The biaxial strain in the (110) plane at which ScS (rock salt) attains a chosen Fermi velocity

We next determine the biaxial strain in the (110) plane that gives ScS (rock salt) a Fermi velocity of 7.242 ×10⁵ m/s, within 0.010 ×10⁵ m/s, through a series of r2SCAN calculations in GPAW 26.7.0. Runs are available at -1.5, 0, +0.75 and +1.5 % and at no other settings.

Beginning at −1.5 %, we find 7.520 ×10⁵ m/s. Because the first run was already at a limit of the range and came out too high, the remaining choices all fall on one side. 0 % was next in line and produced 7.478 ×10⁵ m/s.

We are closer now but not there yet, so we went on to +1.5 % and found 7.242 ×10⁵ m/s. That result lies within the tolerance, and no further runs were needed. The search took three runs in total.